We search for the biaxial strain in the (010) plane that brings the mean nearest-neighbour distance of RuWO4 (Cmmm) to 1.9425 Å within 0.0020 Å, using PBE in CP2K. The setup permits calculations at -3, -2, -1 and 0 % and at no other settings.

We start at 0 % and obtain 1.9651 Å. The current result is too high, and stretching a crystal usually moves its atoms apart. The search therefore tries -1 % next and obtains 1.9550 Å. A linear estimate from the last two results points to roughly -2.2 %, so the next run goes to -2 %, the closest available setting, and returns 1.9432 Å. That result meets the tolerance, and the search ends after three runs.